## Biaxial strain in the (100) plane required for a target volume per atom in TiSnPb2O6 (I4/m)

This entry documents a search for the biaxial strain in the (100) plane at which TiSnPb2O6 (I4/m) attains a volume per atom of 13.146 Å³ (tolerance 0.030 Å³), using PET-MAD-S 1.6 in UPET 0.3.1. The search is restricted to the computed settings, namely -2, -1, 0, +1 and +2 %.

Starting at 0 %, the value obtained is 12.832 Å³. As stretching a crystal usually gives it more volume, and the value obtained so far was too low, the search continued with +2 %. The result was 13.130 Å³. This is within the tolerance, and the search ends here.